**Searching crystals of space group Cmc2_1 for a target band gap**

The aim is to find, among 13 crystals of space group Cmc2_1, a crystal whose band gap is 3.490 eV within 0.100 eV. Each candidate is calculated in turn with r2SCAN in VASP 6.6.1.

Earlier calculations supply the formation energy for all candidates, which are listed here.

```
candidate  formation energy (eV/atom)
Mg2PbSe2S                      −1.161
B3AsP2                         −0.341
Mg3Se2S                        −1.535
GeSnTe4                        −0.064
Ag5SbS4                        −0.186
Zn2CdO3                        −1.504
ZrGeTe4                        −0.603
Ti2N2O                         −2.071
BaSrCdP2                       −1.105
BaSrSnO4                       −2.648
Si3GeC2                         0.034
Cs2Se3                         −0.996
ScTaO4                         −3.364
```

For crystals of space group Cmc2_1, earlier results show that the band gap is mostly smaller when the formation energy is higher, so the next candidate is chosen with that in mind.

The first candidate is Si3GeC2, and its band gap comes out as 1.436 eV. The result is too low. Next is Zn2CdO3, whose formation energy is lower at −1.504 eV/atom, and it gives 0.662 eV. Zn2CdO3 goes the wrong way, which shows that formation energy is not all that matters. The search continues from here. Since the value is too low, ScTaO4 follows, with its lower formation energy of −3.364 eV/atom. The result is 4.089 eV. Linear estimate from the last two results: a formation energy of about −3.039 eV/atom. The closest remaining candidate is BaSrSnO4, at −2.648 eV/atom, giving 3.465 eV. Its result matches the target of 3.490 eV within the tolerance, and the search stops after four runs.